**Searching crystals of the Cu3Au type for a wanted net spin moment per atom**

We have 8 crystals of the Cu3Au type to choose from. We want one with a net spin moment per atom of 0.69 μB, give or take 0.02 μB. Each candidate is calculated in turn with optB88-vdW in SIESTA 5.4.2. First, the density of states near the Fermi level of every candidate. Earlier calculations give these values:

```
candidate,DOS within 0.2 eV of the Fermi level (states/eV per atom)
FePt3,1.140
FeCo3,1.082
CoPt3,1.474
CrPt3,1.318
FePd3,0.875
MnNi3,1.080
MnPt3,0.815
FeNi3,0.761
```

Earlier results for crystals of the Cu3Au type show that those with a higher density of states near the Fermi level mostly have a smaller net spin moment per atom. We use this to guide the choice.

1. First candidate: FeCo3. Its net spin moment per atom is 1.82 μB.
2. That is too high. So next we pick a crystal with a higher density of states near the Fermi level: CoPt3, at 1.474 states/eV per atom. It gives 0.69 μB.

The search is over after two runs: this crystal is the one we were looking for.